# Crystals that contain gallium screened for a prescribed elastic constant C11

The aim is to identify which of 12 crystals that contain gallium has an elastic constant C11 of 362.3 GPa within 8.0 GPa. Candidates are calculated one after another with PET-MAD-S 1.6 in UPET.

Earlier calculations provide the mean nearest-neighbour distance for each candidate. These values are collected below.

```
candidate           mean nearest-neighbour distance (Å)
Al3Ga4Sb3As4 (R3m)                               2.5019
LaGa3Au (I-4m2)                                  2.6955
V2Ga (I4/mmm)                                    2.5750
GaB2P3 (I-4m2)                                   2.0552
Mg3GaN (Pm-3m)                                   2.3068
Al2GaInSb4 (P3m1)                                2.6893
AlGaIn2O6 (R3)                                   1.9746
Mg3GaP (Pm-3m)                                   2.6208
GaIn2As2N (I-4m2)                                2.3428
AlGaAg2Se4 (I-4)                                 2.4674
GaIn3Sb4 (R3m)                                   2.7685
Y3GaCdS7 (P6_3)                                  2.5119
```

Earlier results for crystals that contain gallium show that those with a larger mean nearest-neighbour distance mostly have a lower elastic constant C11. This is used to guide the choice of candidates.

The first candidate is Mg3GaP, for which an elastic constant C11 of 96.7 GPa is obtained. The last result falls short of the target. A candidate with a smaller mean nearest-neighbour distance is therefore calculated: AlGaIn2O6 (1.9746 Å), which yields 359.8 GPa. With this result inside the tolerance, the crystal is identified as the one sought, after two runs.